### Finding the biaxial strain in the (001) plane that gives AlGaO3 (Cm) the mean nearest-neighbour distance we want

Our task is to find the biaxial strain in the (001) plane at which AlGaO3 (Cm) has a mean nearest-neighbour distance of 1.8259 Å, within 0.0007 Å. We shall do this by running PET-OMAD-S+D3(BJ) calculations in UPET 0.3.1. You cannot pick any setting you like, though. A run can be carried out at -1, 0, +1 and +2 % only.

The first run, at +2 %, gives 1.8301 Å. So far the value is too high. Since stretching a crystal usually moves its atoms apart, the next setting to try is 0 %, which gives 1.8207 Å. A straight line through the last two runs reaches the target at about +1.1 %. The nearest setting available is +1 %, which gives 1.8254 Å. This is near enough to 1.8259 Å, so we stop after three runs.